Search over biaxial strain in the (0001) plane for a set strain normal to the plane in TaMoS4 (P-6m2)

Target: a strain normal to the plane of -0.284 % for TaMoS4 (P-6m2), within 0.060 %. The setting varied is biaxial strain in the (0001) plane, and each run uses PBE+D3(BJ) in VASP 6.6.1. The available settings are limited to -2.4, -1.2, +1.2 and +2.4 %.

The search starts at +2.4 %, which gives -0.561 %.

Current value: too low. As a crystal that is stretched in a plane usually gets thinner across it, the search turns to +1.2 %, which returns -0.285 %. That meets the target of -0.284 % within the tolerance, and the search stops after two runs.